## Finding the biaxial strain in the (10-10) plane that gives CoPd (R-3m) a chosen volume per atom

The question here is at which biaxial strain in the (10-10) plane the volume per atom of CoPd (R-3m) reaches 13.48 Å³, within 0.02 Å³. We answer it with PBE calculations in VASP 6.6.1. Keep in mind that runs are possible only at -1.5, -0.75, 0, +0.75 and +1.5 %, and at no other setting.

First we try -1.5 %. The result is 13.15 Å³. Here the physics tells us where to go: stretching a crystal usually gives it more volume. Our value is too low, so we step to 0 % and get 13.37 Å³. Putting a straight line through the last two results puts the target at roughly +0.75 %. The closest setting is +0.75 %, and there we get 13.49 Å³. Close enough, so no further runs are needed.

For reference, the table collects all of those runs in sequence.

```
strain (%)  volume per atom (Å³)
-1.5                       13.15
0                          13.37
0.75                       13.49
```